At which pressure does the phonon-limited hole mobility at 300 K of MgSe (rock salt) reach 26.51 cm²/(V s), within 0.60 cm²/(V s)? We answer this with calculations using PBEsol in Quantum ESPRESSO. For the mobility, the bands were fitted to HSE06 in VASP, and the electron–phonon couplings come from a GGA in Quantum ESPRESSO. For this question, the runs are limited to 0, 1.5, 3, 4.5 and 6 GPa. Other settings cannot be computed here.

We start at 6 GPa and get 36.25 cm²/(V s). Here is what we know so far: the first run used the end of the range, and its value is too high. The remaining settings all lie on one side of it. Trying 3 GPa next, we get 30.19 cm²/(V s).

The linear estimate from the last two runs is about 1.2 GPa. The closest setting we can use is 1.5 GPa, which gives 26.88 cm²/(V s). This result is within the tolerance, and we are done after three runs.